We search 10 crystals of space group R3m for a mean nearest-neighbour distance of 2.111 Å, allowing a deviation of 0.020 Å. The calculations, one candidate at a time, use r2SCAN in the unnamed code.

We can use the mean atomic mass, which is already known for all candidates, and which the table below lists.

| candidate | mean atomic mass (u) |
|---|---|
| InCuSe2 | 84.1 |
| Ga3InBBi5 | 138.0 |
| In2B3As2P3 | 50.5 |
| BiSb | 165.4 |
| MnZn4Se5 | 71.1 |
| Cd2TeS | 96.1 |
| CdSnAsP | 84.3 |
| ZnBeSe2 | 58.1 |
| CaPCN | 24.3 |
| Al2AsP | 40.0 |

Since earlier results for crystals of space group R3m show that those with a higher mean atomic mass mostly have a larger mean nearest-neighbour distance, we let the mean atomic mass guide our choice. We begin the search with MnZn4Se5, obtaining a mean nearest-neighbour distance of 2.461 Å. Because the value is above the target, we look for a lower mean atomic mass and take CaPCN (24.3 u). Its result is 1.663 Å. A straight line through the last two results puts the target at a mean atomic mass of about 50.6 u. Nearest remaining: In2B3As2P3 (50.5 u), which gives 2.117 Å. This is the crystal we wanted, found after three runs.